A search of crystals that contain gallium for a prescribed formation energy

The question is which of 12 crystals that contain gallium has a formation energy of -0.4290 eV/atom, within 0.0500 eV/atom. The formation energy is calculated for one candidate at a time with PET-OMAD-S in UPET.

For each candidate, the table below gives the mean nearest-neighbour distance obtained in previous calculations.

```
candidate          mean nearest-neighbour distance (Å)
Ga2In3As5 (Cm)                                  2.5268
Al2Ga3Sb4As (R3m)                               2.5934
Al4GaAs4P (R3m)                                 2.4280
Ga4AsN3 (Cm)                                    2.0188
AlGa4P5 (R3m)                                   2.3562
AlGaBiAs (R3m)                                  2.5404
Sc5Ga2N7 (C2/m)                                 2.1782
Ga7As3P4 (R3m)                                  2.3729
Y2ScAlGaN5 (Cm)                                 2.1094
GaIn4Sb5 (R3m)                                  2.7680
Al4GaSb5 (Imm2)                                 2.6574
Al5Ga3As4P4 (Cm)                                2.3651
```

In earlier results for crystals that contain gallium, the mean nearest-neighbour distance and the formation energy mostly rise together, a larger mean nearest-neighbour distance corresponding to a higher formation energy. This trend directs the search.

1. The first candidate is Al4GaSb5, whose formation energy comes out as -0.1175 eV/atom.
2. Since the value is too high, the search moves to a smaller mean nearest-neighbour distance and takes Ga2In3As5 (2.5268 Å), which yields -0.2295 eV/atom.
3. By a linear estimate, the target corresponds to a mean nearest-neighbour distance of about 2.2942 Å. The candidate nearest to this, AlGa4P5 at 2.3562 Å, yields -0.4352 eV/atom.

This crystal is therefore the one sought, and the search ends.